Here is the question. At which pressure does the volume per atom of NbW5 (Cmmm) reach 16.050 Å³, within 0.040 Å³? We answer it with PET-MAD-S 1.6 calculations in UPET 0.3.1. There are runs at 0, 3, 6 and 12 GPa. Those are the only settings we can use.

We start at 0 GPa. The result is 16.274 Å³. The value came out too high. What we know is that pressure lowers the volume per atom. So 6 GPa is the sensible next step. It gives 15.834 Å³. Use the last two points for a linear estimate. That gives about 3.1 GPa. The available setting nearest to it is 3 GPa, with 16.047 Å³. This is close enough to 16.050 Å³. We are done, after three runs.